Which of 8 zirconium-doped crystals that contain tungsten has a substitution energy of 0.397 eV, within 0.050 eV? We calculate the substitution energy with PBE in VASP 6.6.1, one candidate at a time. Earlier calculations provide the following values of the distance to the site's neighbours for the candidates.

```
candidate  crystal structure                      defect  mean distance to neighbours (Å)
Co3W                P6_3/mmc  Zr-doped, cell of 24 atoms                           2.6154
TaWMoP3                 P3m1  Zr-doped, cell of 24 atoms                           2.5875
WSi2                  I4/mmm  Zr-doped, cell of 27 atoms                           2.6887
TiCo6W                P4/mmm  Zr-doped, cell of 32 atoms                           2.6033
Hf2TaWC3                 R3m  Zr-doped, cell of 28 atoms                           2.2937
TaWSi4                  C2/m  Zr-doped, cell of 36 atoms                           2.7215
WMoN2               P6_3/mmc  Zr-doped, cell of 32 atoms                           2.2715
NbAl10W                 P312  Zr-doped, cell of 48 atoms                           2.8911
```

Among zirconium-doped crystals that contain tungsten, a larger distance to the site's neighbours mostly goes with a higher substitution energy, as earlier results show. The search uses this to choose its candidates.

The search starts with Zr-doped TaWMoP3, whose substitution energy comes out as −0.699 eV. Since the value is too low, we choose Zr-doped NbAl10W, with a larger distance to the site's neighbours of 2.8911 Å. The calculation gives 0.429 eV. So the search ends here, with the crystal it looks for.